Finding a wanted density of states near the Fermi level among crystals of space group P4/mbm

Among 12 crystals of space group P4/mbm, I look for one with a density of states near the Fermi level of 0.30 states/eV per atom, allowing 0.03 states/eV per atom either way. Each candidate is calculated separately with PBEsol in GPAW 26.7.0.

I start from the volume per atom of each candidate, known from earlier calculations:

```
candidate  volume per atom (Å³)
Ta3Ga2                     16.4
Zr2TaGe2                   17.9
Lu2Pd2Pb                   20.8
LuB2C2                      9.5
Nb3Ga2                     16.4
YB2C2                       9.9
V3B2                        9.7
Hf3Ga2                     18.9
SrRuO3                     11.9
Zr3Ga2                     19.4
SrNbO3                     12.9
Y2MgGe2                    21.7
```

For crystals of space group P4/mbm, earlier results suggest that the density of states near the Fermi level is mostly higher where the volume per atom is larger. I let this guide the search.

The first candidate is Lu2Pd2Pb. Its density of states near the Fermi level comes out as 0.54 states/eV per atom.

That is too high, so I turn to a crystal with a smaller volume per atom: Zr2TaGe2, whose volume per atom is 17.9 Å³. It gives 0.43 states/eV per atom.

The result lies above the target. Next I take Ta3Ga2, with a smaller volume per atom of 16.4 Å³, and obtain 0.32 states/eV per atom.

With this crystal I have found the one with 0.30 states/eV per atom, after three runs in all.